Out of 14 sheets that contain selenium, I looked for one with an energy above the bulk of 0.51 J/m², within 0.01 J/m². Each candidate was calculated in turn using PBE+D3(BJ) in VASP. The table below lists the layer spacing of each candidate, taken from earlier calculations.

| candidate | form | layer spacing (Å) |
|---|---|---|
| Sb4SeS5 | 3 layers | 9.19 |
| Bi2Se3 | 2 layers | 9.51 |
| Ta2NiSe5 | 2 layers | 6.38 |
| HfTiSe3S | 2 layers | 5.95 |
| Bi4Te4SeS | 2 layers | 9.92 |
| TiSe2 | 5 layers | 5.90 |
| NiPSeS2 | 2 layers | 6.27 |
| CoSe | 4 layers | 5.31 |
| GaTlSeS | 2 layers | 8.02 |
| HgSnTeSe | 4 layers | 7.98 |
| HfPtSe3S | 4 layers | 5.90 |
| ZrHf3TeSe7 | 2 layers | 6.20 |
| MnFeTeSe | 2 layers | 6.01 |
| ReW3Se2S6 | 2 layers | 6.17 |

For sheets that contain selenium, earlier results suggest that a larger layer spacing usually goes with a lower energy above the bulk. This trend helped to decide which candidate to try next.

1. For the first candidate, CoSe, the energy above the bulk is 0.73 J/m².
2. The value is above the target, so the next candidate has a larger layer spacing. This is GaTlSeS (8.02 Å), which gives 0.34 J/m².
3. Based on a straight line through the last two results, the layer spacing needed is about 6.84 Å. The closest remaining candidate is Ta2NiSe5 (6.38 Å), giving 0.51 J/m².

This is within the tolerance, so this crystal is the one that was being looked for.